To identify the strain along [11-20] under uniaxial stress giving a maximum zone-centre phonon frequency without LO shift of 626 cm⁻¹ (tolerance 1 cm⁻¹) for ScZnInO4 (R3m), we performed PBEsol calculations in the unnamed code at several settings. Runs are available at -2.4, -1.6, -0.8 and 0 % and at no other settings.

The first run, at 0 %, gives 622 cm⁻¹. An undershoot at the very first run, which used the outermost setting, leaves a single direction open. Moving one step in that direction, to -1.6 %, gives 637 cm⁻¹.

The last two values, joined by a straight line, point to about -0.43 %. Since -0.8 % is the closest available setting, it was used next and gives 629 cm⁻¹. No available setting meets the tolerance. The target, 626 cm⁻¹, lies between the results for the neighbouring settings -0.8 % and 0 %, of which -0.8 % comes closer, at 629 cm⁻¹. Interpolating linearly between them places the target at approximately -0.46 %.